CoSi2 (fluorite): finding the pressure that gives a chosen Fermi velocity

Which pressure brings the Fermi velocity of CoSi2 (fluorite) to 7.972 ×10⁵ m/s, within 0.009 ×10⁵ m/s? Calculations with r2SCAN, carried out in GPAW, settle this. The settings open to calculation are 0, 1.5, 3, 4.5 and 6 GPa.

The first run, at 1.5 GPa, gives 7.882 ×10⁵ m/s.

This is too low. One run does not show which way to go, so a second run follows at 3 GPa. It gives 7.927 ×10⁵ m/s.

The last two runs define a straight line. It meets the target at roughly 4.5 GPa, so the next run is at 4.5 GPa. The value is 7.969 ×10⁵ m/s.

This value is close enough to the target of 7.972 ×10⁵ m/s. No further run is needed.